The question here is at which share of Ga replaced by Al the effective hole mass of ScGa3In2N6 (Cm) reaches 1.2 mₑ, within 0.1 mₑ. I answered it with rev-vdW-DF2 calculations in VASP. The crystal structures were relaxed beforehand with a different method, PBE. Only a fixed set of settings could be run, namely 0, 33.3, 66.7 and 100 %.

The starting point was 0 %, where the value came out as 0.5 mₑ. At the extreme setting used first, the result came out too low. This left settings on one side only, and the following run, at 33.3 %, gave 0.7 mₑ.

The direction was correct, the distance not. At 66.7 %, further along, the result was 0.9 mₑ. The last step went the right way but not far enough, so I continued to 100 %, which gave 1.2 mₑ. The run at 100 % gave 1.2 mₑ, which meets the target of 1.2 mₑ.

For reference, every run mentioned in this article appears in the table below, in the sequence in which it was made.

| share replaced (%) | hole mass (mₑ) |
|---|---|
| 0 | 0.5 |
| 33.3 | 0.7 |
| 66.7 | 0.9 |
| 100 | 1.2 |